Suppose we need the density of Zn6Al3GaO12 (Cm) to be 4.92 g/cm³, within 0.01 g/cm³. Calculations with SevenNet-l3i5 in SevenNet tell us which biaxial strain in the (001) plane achieves this. Calculations are available only at the following settings: -1, 0, +1 and +2 %.

Starting at 0 %, the result is 5.01 g/cm³.

The value so far is too high. Since stretching a crystal usually lowers its density, the next setting to try is +2 %, which gives 4.92 g/cm³.

This is within the tolerance, so the search ends here after two runs.